Using LDA in the unnamed plane-wave code, we calculate the formation energy of 13 crystals that contain selenium one at a time until we find one at −0.60 eV/atom, within 0.05 eV/atom. To guide the choice, the table gives the mean atomic mass of every candidate, which we already have.

```
candidate,mean atomic mass (u)
HgPt2Se3 (P-3m1),137.94
CaSeS (Cc),50.37
Pt4TeSe4S3 (P3m1),110.00
In4SeS5 (C2),69.86
Sc2SeS2 (I-4m2),46.60
Fe3Ni3Se8 (C2/m),69.67
GaCuTeSe (I2_12_12_1),84.96
SrSeS (Cc),66.22
Ga2Cu2Se3S (P3m1),66.94
PdPt3Se8 (R-3),110.29
TiVPb2Se6 (Pmm2),98.70
Zn8Te2Se3S3 (P3m1),69.46
Fe2SeO (I-4m2),51.66
```

Within crystals that contain selenium, earlier results link a higher mean atomic mass to a higher formation energy in most cases. This relation shapes the choice of candidates.

We started with CaSeS, which gives −1.41 eV/atom.

This falls short of the target. A candidate with a higher mean atomic mass is needed, and TiVPb2Se6, with a mean atomic mass of 98.70 u, gives −0.52 eV/atom.

A straight line through the last two results puts the target at a mean atomic mass of about 94.36 u. Of the remaining candidates, GaCuTeSe (84.96 u) comes nearest, and it gives −0.32 eV/atom.

For GaCuTeSe the value went the wrong way, which shows that the mean atomic mass alone does not decide the outcome. Since the value is too high, we picked In4SeS5, which has a lower mean atomic mass of 69.86 u. The result is −0.63 eV/atom.

The result lies close enough to −0.60 eV/atom, which makes this crystal the one we wanted. The search ended after four runs.